At which strain along [010] under uniaxial stress does the volume per atom of Ti4MoCN4 (Imm2) reach 9.837 Å³, within 0.007 Å³? We answer this with PBE calculations in the unnamed plane-wave code. We can run the calculation at 0, +0.75, +1.5 and +2.25 %, but not at any other setting.

At 0 %, the first result is 9.789 Å³. Setting +1.5 % is tried next and gives 9.882 Å³. The choice follows from the last result being too low, since stretching a crystal usually gives it more volume.

The straight line through the last two results meets the target at roughly +0.77 %. Running at the nearest setting, +0.75 %, gives 9.835 Å³. This is within the tolerance, so the search stops here.